Goal: a change in volume per atom of 2.00 %, with a tolerance of 0.10 %. Candidates: 10 antimony-doped crystals. Method: PBEsol in the unnamed plane-wave code, one crystal per run. Earlier calculations give the distance to the site's neighbours of each candidate:

\begin{tabular}{lrrr}
\hline
candidate & crystal structure & defect & mean distance to neighbours (Å) \\
\hline
PdS & P4\_2/m & Sb-doped, cell of 32 atoms & 2.55 \\
Hf2SiSnO8 & I-4m2 & Sb-doped, cell of 48 atoms & 1.95 \\
Nb4As3P & Cm & Sb-doped, cell of 48 atoms & 2.68 \\
MnCd3Te4 & Pmm2 & Sb-doped, cell of 32 atoms & 2.72 \\
ZrTi3Si8 & Amm2 & Sb-doped, cell of 36 atoms & 2.70 \\
AlN & zinc blende & Sb-doped, cell of 54 atoms & 2.16 \\
Rh3Pb2S2 & R-3m & Sb-doped, cell of 28 atoms & 2.70 \\
Ti3Co3SiGe2 & P-6 & Sb-doped, cell of 27 atoms & 2.65 \\
In2CuAsSe2 & I-4m2 & Sb-doped, cell of 30 atoms & 2.65 \\
Si3Sn2 & R-3m & Sb-doped, cell of 30 atoms & 2.72 \\
\hline
\end{tabular}

For antimony-doped crystals, a larger distance to the site's neighbours has mostly come with a smaller change in volume per atom in earlier results, and the choice uses this.

A first run on Sb-doped Hf2SiSnO8 returns a change in volume per atom of 2.29 %.

Above target, so Sb-doped AlN is chosen for its larger distance to the site's neighbours of 2.16 Å. It yields 2.29 %.

The last result is above the target, so the search moves to a larger distance to the site's neighbours. Sb-doped Ti3Co3SiGe2, with 2.65 Å, gives 2.02 %.

At 2.02 %, Sb-doped Ti3Co3SiGe2 is close enough to 2.00 %. This took three runs in all.